For SrCaTi2O6 (P4mm), the biaxial strain in the (001) plane is sought at which the volume per atom comes to 11.80 Å³ (within 0.03 Å³). Calculations with PBEsol in VASP were used for this. Apart from 0, +1.2, +2.4 and +3.6 %, no settings are accessible to the runs.

At 0 %, a value of 11.66 Å³ is obtained. The value so far is too low. Since stretching a crystal usually gives it more volume, the next run uses +2.4 %, which gives 11.97 Å³. A straight line through the last two runs reaches the target at about +1.1 %. The nearest available setting is +1.2 %, which gives 11.79 Å³. That lies within the tolerance, and no further runs were needed.